Picking out one of the crystals that contain cadmium with a given band gap

Among 13 crystals that contain cadmium, which one has a band gap of 1.4 eV, within 0.1 eV? We calculate the band gap one candidate at a time with GLLB-SC in GPAW 26.7.0. The starting point is a set of structures relaxed with PBEsol, a different method from the one behind these results.

Here is the mean atomic mass for each candidate, known before we start:

\begin{tabular}{lrr}
\hline
candidate & structure & mean atomic mass (u) \\
\hline
ZnCdW2O8 & P2 & 56.12 \\
Zn5CdSe6 & P3m1 & 76.09 \\
CdSe2 & Pa-3 & 90.12 \\
Zn2Cd2SeS3 & Fmm2 & 66.34 \\
Cd4Te3S & P-43m & 108.06 \\
Cd3Se2S & Imm2 & 87.87 \\
CdAs2O6 & P-31m & 39.81 \\
MgCdTe2 & P3m1 & 97.98 \\
BaCd2As2 & P-3m1 & 102.40 \\
MgHf2CdO6 & R3 & 58.97 \\
Cd4SeS3 & P-43m & 78.10 \\
Al2CdTe4 & I-4 & 96.68 \\
MgCd3Te2Se2 & P3m1 & 96.83 \\
\hline
\end{tabular}

So, going by earlier results for crystals that contain cadmium, a higher mean atomic mass mostly means a smaller band gap, and that is how the candidate is chosen.

1. First up is ZnCdW2O8, which gives 4.8 eV.
2. The result is too high, so a crystal with a higher mean atomic mass comes next: MgCdTe2, with a mean atomic mass of 97.98 u. It gives 2.4 eV.
3. The value lies above the target. A crystal with a higher mean atomic mass should help, so Cd4Te3S (108.06 u) is next, giving 1.4 eV.

This is the one we wanted, and the search ends after three runs.